# Identifying a crystal with a prescribed maximum lasting d-shell moment among crystals that contain germanium

Among 9 crystals that contain germanium, one with a maximum lasting d-shell moment of 1.825 μB within 0.100 μB is sought. Candidates are calculated one after the other with PBEsol+DMFT using w2dynamics 1.1.5 on the bands of Quantum ESPRESSO 7.5. The calculations were performed on crystal structures that had first been relaxed with PBEsol. DMFT describes the paramagnet at 600 K. For each candidate, the maximum instantaneous d-shell moment has been determined in previous calculations, as summarised in the table below.

| candidate | structure | max. instantaneous moment of a d shell (μB) |
|---|---|---|
| Mn3Ge2Sn | P6/mmm | 2.53 |
| Nb3Ge | Pm-3n | 1.72 |
| MnCoRhGe | F-43m | 3.78 |
| CrFeCoGe | F-43m | 2.81 |
| MnFe6Ge | P4/mmm | 2.89 |
| Mn3Ge | Pm-3n | 2.22 |
| NbGe3O8 | Cmmm | 1.43 |
| Mo3Ge | Pm-3n | 1.74 |
| FeAg2GeSe4 | Pmn2_1 | 3.85 |

In selecting candidates, use is made of the observation, based on earlier results for crystals that contain germanium, that a larger maximum instantaneous d-shell moment is mostly associated with a larger maximum lasting d-shell moment.

1. As the first candidate, FeAg2GeSe4 is calculated, yielding a maximum lasting d-shell moment of 3.797 μB.
2. The result is above the target, which points to a crystal with a smaller maximum instantaneous d-shell moment. For Mn3Ge2Sn, with a maximum instantaneous d-shell moment of 2.53 μB, the value obtained is 1.815 μB.

This crystal is therefore the one that was sought, and the search ends after two runs.